From a set of 15 crystals of four elements, a crystal with a density of states near the Fermi level of 0.450 states/eV per atom (tolerance 0.010 states/eV per atom) is sought. The calculations are carried out with PBEsol in Quantum ESPRESSO 7.5, for one candidate at a time. The structural parameters on which these values rest were obtained in an earlier relaxation with rev-vdW-DF2. The following table lists the candidates together with their mean atomic mass, which is already known.

```
candidate           mean atomic mass (u)
CdCuH2F2 (Cmmm)                     36.0
TaMoSeS3 (P3m1)                     75.3
GaGe2SbTe5 (P3m1)                  108.3
CdCu2PbO4 (P4mm)                    63.8
VMoP2I2 (P-6m2)                     77.1
WSnTe3Se (P3m1)                    127.4
VMoTe2Se2 (P3m1)                    93.3
Si4SnPbC4 (P3m1)                    48.6
Ga2BSbN4 (P-6m2)                    41.0
Ti2PtTe4Se2 (P3m1)                 106.6
CdHgH2F2 (Cmmm)                     58.8
ScGa2BN4 (P-6m2)                    31.4
PtW2Te4Se2 (P3m1)                  136.8
Cr2PtTe4Se2 (P3m1)                 107.5
PtMo2Te4Se2 (P3m1)                 117.3
```

The search is guided by earlier results for crystals of four elements: in these, a higher mean atomic mass is mostly accompanied by a higher density of states near the Fermi level.

For the first candidate, VMoTe2Se2, the calculation yields 0.299 states/eV per atom.

Too low. The search turns to PtMo2Te4Se2, whose mean atomic mass of 117.3 u is higher, and finds 0.456 states/eV per atom.

The search ends with PtMo2Te4Se2, which gives 0.456 states/eV per atom and thus lies within the tolerance. In all, two runs were made.